The target is a strain normal to the plane of -1.186 % for Sn2AsBr (Pmn2_1), within 0.100 %. To find the biaxial strain in the (010) plane that gives it, runs with rev-vdW-DF2 in VASP were made. Calculations can only be run at -2, -1, +1 and +2 %.

The search begins at +1 %, which gives -0.633 %. Because a crystal that is stretched in a plane usually gets thinner across it, a value that is too high calls for a move toward +2 %. The run there gives -1.243 %.

This lies within the tolerance, and the search ends here. About +1.91 % would give exactly -1.186 %, interpolating between the runs.